Search among crystals of space group Cc for a target formation energy

Which of 12 crystals of space group Cc reaches a formation energy of −0.3154 eV/atom? A deviation of up to 0.0500 eV/atom is accepted. The candidates are calculated one after the other, using SevenNet-0 in SevenNet 0.13.0.

For each candidate, the mean atomic mass is already known. It is given below.

```
candidate  mean atomic mass (u)
GaIn2P3                   65.38
Zr2SiN4                   38.08
AlGa2P3                   43.23
Cu2GeS3                   49.32
GaIn3N4                   58.78
SiGeN2O                   28.95
GaIn2Sb3                 110.77
TiSiN2O                   23.99
Hf2SiN4                   63.01
GaIn2N3                   56.90
Ga3As2P                   65.00
Na4GeO3                   26.57
```

The choice of candidates relies on earlier results for crystals of space group Cc. There, the formation energy mostly rises with the mean atomic mass. Those with a higher mean atomic mass mostly have a higher formation energy.

The search starts with GaIn3N4. The calculated formation energy is −0.0558 eV/atom.

The value lies above the target. So the next candidate should have a lower mean atomic mass. Cu2GeS3 is chosen, at 49.32 u. Its result is −0.3303 eV/atom.

Its value meets the target of −0.3154 eV/atom within the tolerance. The search stops with this crystal.